## TaWMo2Si8 (Cmm2): solving for the pressure that yields a given volume per atom

At what pressure does TaWMo2Si8 (Cmm2) reach a volume per atom of 13.431 Å³, to within 0.020 Å³? To find out, we run PBEsol calculations in GPAW 26.7.0 at several settings. The set of settings that can be run is fixed to 0, 1.5, 3 and 6 GPa.

We start at 0 GPa and get 13.618 Å³. Running 1.5 GPa next gives 13.524 Å³. This setting was chosen because the value was too high and pressure lowers the volume per atom.

From the last two runs, a linear estimate lands at about 3.0 GPa. The closest setting we have is 3 GPa. There the value is 13.434 Å³. Since the value is within the tolerance, the workflow stops at this point.

Here is the full list of runs described above, from first to last.

```
pressure (GPa)  volume per atom (Å³)
0                             13.618
1.5                           13.524
3                             13.434
```